This search looks for the biaxial strain in the (0001) plane at which GaIn3Se3S (P3m1) reaches a strain normal to the plane of 2.13 %, within 0.20 %. I ran the calculations with PBE+D3(BJ) in VASP. Only the settings -3, -1.5, +1.5 and +3 % are open to me for calculations.

I started at +1.5 % and obtained −1.17 %. The last value was too low. Because a crystal that is stretched in a plane usually gets thinner across it, I chose −1.5 % for the next run, and it gave 1.07 %.

From a straight line through the last two runs I expected the target near −2.9 %. The run at −3 %, the nearest setting, gave 2.08 %. The result lies within the tolerance of the target, so no further runs are needed.

The table below lists all runs described above in the order in which I made them.

| strain (%) | normal strain (%) |
|---|---|
| 1.5 | −1.17 |
| −1.5 | 1.07 |
| −3 | 2.08 |